### The band gap of crystals that contain titanium and the search for a set value

Which of 13 crystals that contain titanium has a band gap of 5.2 eV, within 0.2 eV? We calculate the band gap with HSE06+D3(BJ) in the unnamed plane-wave code, one candidate at a time. Before these calculations, the structures had been relaxed with PBE. The table below gives the mean atomic mass of all candidates. These values are known beforehand.

```
candidate  structure  mean atomic mass (u)
Zr3TiO8         Pmm2                  37.5
TiTaN2         P-6m2                  64.2
TiSiO4           R3m                  23.3
Hf3TiSe8        Pmm2                 101.3
Ti2Si3C5        P3m1                  24.0
TiTaN2          Imm2                  64.2
BaTiO3          Amm2                  46.6
Hf3TiO8         Pmm2                  59.3
TiSiC2            Cm                  25.0
BaCaTi2O6     P4/mmm                  36.9
TiSiO4          Pmma                  23.3
Hf3TiS8         Pmm2                  70.0
TiSiO4        P4_122                  23.3
```

Earlier results for crystals that contain titanium give a useful rule. A higher mean atomic mass mostly comes with a smaller band gap. So the mean atomic mass guides the choice.

We start with Hf3TiO8. The result is 4.2 eV. The result is below the target. Next: a crystal with a lower mean atomic mass, namely BaTiO3 (46.6 u). Result: 3.8 eV. This is further from the target, not closer. So mean atomic mass does not explain everything. The search continues after BaTiO3. Since the result is too low, we choose a crystal with a lower mean atomic mass. This is TiSiC2, at 25.0 u. Its result is 1.7 eV. TiSiC2 breaks the rule of thumb. Its result moved away from the target. Clearly mean atomic mass is not the only factor. We go on. Since the result is too low, we choose a crystal with a lower mean atomic mass. This is TiSiO4 (R3m), at 23.3 u. Its result is 5.3 eV. The result is within the tolerance of the target. We have found the crystal.